The task is to find the strain along [100] under uniaxial stress at which Si3GeO8 (C2) has a volume per atom of 14.19 Å³, give or take 0.02 Å³. We use rigid-ion Morse in LAMMPS and try one setting after another. Only -2.4, -1.6, -0.8 and 0 % are available as settings for the runs, and any answer must be chosen from among them.

The first run is made at 0 % and gives a value of 14.48 Å³. Since the result so far is too high and since stretching a crystal usually gives it more volume, the sensible next step is -1.6 %. Running it gives 14.20 Å³. This is close enough to 14.19 Å³ to count as a match, so no further runs are needed. In total we made two runs.